# Search of crystals of space group R-3m for a given Debye temperature

Target: Debye temperature of 554.16 K, tolerance 10.00 K, among 8 crystals of space group R-3m. Debye temperature is computed per candidate, using PBE in the unnamed code.

Earlier calculations supply mean nearest-neighbour distance for all candidates, listed below.

\begin{tabular}{lr}
\hline
candidate & mean nearest-neighbour distance (Å) \\
\hline
ZrGeN2 & 2.30 \\
Al4Ni3Ag & 2.59 \\
HfTi4N5 & 2.15 \\
ZrMoN2 & 2.23 \\
CrAl3Cd2S8 & 2.45 \\
Cs4TiGeCl12 & 2.67 \\
MnO & 2.22 \\
TiSn3S8 & 2.53 \\
\hline
\end{tabular}

Among crystals of space group R-3m, earlier results link a larger mean nearest-neighbour distance to a lower Debye temperature in most cases. The search uses this to pick the next candidate. Starting point ZrMoN2, result 569.65 K. Result too high. Next candidate ZrGeN2, mean nearest-neighbour distance 2.30 Å, larger than before. Result 551.31 K. This crystal meets the target within tolerance. The search stops here.